The search is for a crystal among 14 crystals that contain phosphorus whose band gap is 1.94 eV, within 0.08 eV. Candidates are calculated one at a time with r2SCAN in GPAW 26.7.0. Relaxation of the crystal structures had been done with PBEsol before the present calculations.

Below, each candidate is listed with its mean atomic mass, which is already known.

| candidate | structure | mean atomic mass (u) |
|---|---|---|
| In3SbP2 | I-4m2 | 88.03 |
| MgSiP2 | I-42d | 28.58 |
| Cd2GeSnP4 | Aem2 | 67.51 |
| Ga3BiSbP | P3m1 | 95.15 |
| Ga3Sb3As4P2 | Cm | 78.01 |
| Al5GaP6 | Pm | 32.54 |
| GaP | wurtzite | 50.35 |
| GaBP2 | R3m | 35.62 |
| GaAuAsP | P3m1 | 93.15 |
| ScGaAsP | P3m1 | 55.14 |
| Ca3Ag3As2P | P-62m | 69.41 |
| Al2GaP2N | Imm2 | 33.27 |
| AlGa2P3 | I-4m2 | 43.23 |
| GaIn2As2P | P-4m2 | 80.03 |

Earlier results for crystals that contain phosphorus show that those with a higher mean atomic mass mostly have a smaller band gap. This relation guides the choice among the candidates.

For ScGaAsP, the first candidate, the calculated band gap is 1.32 eV.

The value falls short of the target, so the search moves to a lower mean atomic mass, taking GaBP2 (35.62 u). Its result is 0.62 eV.

The rule of thumb fails for GaBP2, whose result lies further from the target. Other things besides the mean atomic mass matter, and the search continues. Since the value is too low, Al5GaP6 is chosen next for its lower mean atomic mass of 32.54 u. It yields 1.92 eV.

With this result the search is complete after three runs, and this crystal is the one sought.